**Finding the biaxial strain in the (100) plane that gives Sc2TeS2 (Immm) the wanted band gap**

Which biaxial strain in the (100) plane gives Sc2TeS2 (Immm) a band gap of 0.395 eV, within 0.007 eV? Calculations with PBEsol in VASP 6.6.1 settle this. We can run the calculations only at 0, +1.5, +3 and +4.5 %.

The first run, at 0 %, gives 0.482 eV. We begin at the edge of the range and get a value that is too high. This leaves one direction open, so we continue with +3 % and obtain 0.392 eV. That is within the tolerance, so no further runs are needed. Between the runs, an interpolation puts exactly 0.395 eV at about +2.90 %.